The task is to find a crystal with a mean nearest-neighbour distance of 2.340 Å among 11 crystals of four elements. A result within 0.040 Å counts. We run MACE-MPA-0+D3(BJ) in MACE, one candidate at a time.

The mean atomic mass needs no new calculation. Here are the known values for all candidates.

| candidate | structure | mean atomic mass (u) |
|---|---|---|
| Zr2BrN2Cl | Pmm2 | 54 |
| BaZr2PbO6 | P4/mmm | 62 |
| Ga3InB4O12 | R32 | 28 |
| MgCdSeS | R3m | 62 |
| HfPtSnS6 | Cm | 76 |
| Na2NbAsO6 | R32 | 31 |
| CsAsH2O4 | P2_1/m | 34 |
| NbSeSBr2 | C2/m | 73 |
| Zn3Cd3Se5S | P3m1 | 80 |
| Si2GeSnO8 | Imm2 | 31 |
| ScNbN2O | Cmmm | 36 |

Among crystals of four elements, a higher mean atomic mass mostly goes with a larger mean nearest-neighbour distance. This guides our choice.

The first candidate is Na2NbAsO6. Its mean nearest-neighbour distance comes out at 1.862 Å.

To bring the value up, the next candidate has a higher mean atomic mass: Zr2BrN2Cl (54 u). The result is 2.329 Å.

That is our crystal. In total we made two runs.